Aim: find the pressure at which the lattice parameter a of MgSnO2 (P4mm) reaches 3.9160 Å, within 0.0020 Å. Calculations with PBEsol+D3 in SIESTA 5.4.2 answer this. Runs are possible only at 0, 2, 4 and 6 GPa.

Start at 6 GPa. The run gives 3.9030 Å. The value is too low. We know that pressure usually shortens the lattice parameters. So we move to 2 GPa. The result is 3.9317 Å. The last two runs define a straight line. It meets the target near 4.2 GPa. The closest setting is 4 GPa, which gives 3.9173 Å. The result is close enough to the target. No further run is needed.